Among 12 point defects in crystals that contain sulfur, the one with a change in volume per atom of 2.31 %, within 0.10 %, was sought. The change in volume per atom was calculated for one candidate at a time at the PBE+D3(BJ) level with GPAW. The following table lists the candidates together with their distance to the site's neighbours, taken from earlier calculations.

| candidate | crystal structure | defect | mean distance to neighbours (Å) |
|---|---|---|---|
| TaWS4 | P-6m2 | Cl-doped, cell of 24 atoms | 2.538 |
| TaVS4 | P-6m2 | Sb-doped, cell of 24 atoms | 2.597 |
| Hf2TiSe3S3 | P3m1 | Cl-doped, cell of 36 atoms | 2.591 |
| W4TeS7 | P3m1 | Cl-doped, cell of 36 atoms | 2.536 |
| ReWMo2S8 | Pmm2 | 12.5% P | 2.422 |
| In2SeS | P-6m2 | 6.25% Si, +0.8% biaxial strain in the (0001) plane | 2.442 |
| Sn4Se7S | P3m1 | I-doped, cell of 36 atoms | 3.077 |
| W2SeS3 | P3m1 | 16.7% P | 2.423 |
| TaSn2SeS5 | P3m1 | I-doped, cell of 36 atoms | 2.927 |
| TaWSeS3 | P3m1 | Sb-doped, cell of 24 atoms | 2.670 |
| GeSeS | P-3m1 | In-doped, cell of 24 atoms | 2.574 |
| WMoSe2S2 | P3m1 | Bi-doped, +1.5% biaxial strain in the (0001) plane, cell of 24 atoms | 2.863 |

Earlier results for point defects in crystals that contain sulfur show that those with a larger distance to the site's neighbours mostly have a larger change in volume per atom. This trend was used to guide the choice of candidates.

For In2SeS with 6.25% Si, the first candidate, the change in volume per atom was calculated as -0.77 %. This result is too low, so a crystal with a larger distance to the site's neighbours was chosen next: Sb-doped TaWSeS3, whose distance to the site's neighbours is 2.670 Å. It gave 2.21 %. This crystal is therefore the one that was sought, and the search was ended.